# Selection among crystals of four elements by bulk modulus

Calculations with PBEsol in VASP 6.6.1 are carried out on 10 crystals of four elements, one at a time, to find one with a bulk modulus of 156.96 GPa, within 8.00 GPa.

The following table gives the mean nearest-neighbour distance of each candidate, taken from previous calculations.

| candidate | mean nearest-neighbour distance (Å) |
|---|---|
| HgPb2TeS2 (P3m1) | 2.74 |
| Zn6P3I2Br (P31m) | 2.38 |
| Zn3CdTe3Se (Pmm2) | 2.56 |
| CdPb3Te2Se2 (R3m) | 3.03 |
| Ba2ZrSnO6 (P4/mmm) | 2.24 |
| ScAl2GaN4 (R-3m) | 2.08 |
| LuYMgOs (F-43m) | 2.99 |
| HfSi2GeO8 (Pmmm) | 1.84 |
| MnCr3AlGa (P4mm) | 2.42 |
| ZnCd2SeS2 (P3m1) | 2.44 |

Among crystals of four elements, a larger mean nearest-neighbour distance has mostly been found together with a lower bulk modulus in earlier results, and the search is directed accordingly.

1. The first calculation is carried out for HgPb2TeS2 and yields a bulk modulus of 27.07 GPa.
2. Being below the target, this result points to a crystal with a smaller mean nearest-neighbour distance. Ba2ZrSnO6, whose mean nearest-neighbour distance is 2.24 Å, gives 156.98 GPa.

This is the crystal that was sought, and the search concludes here.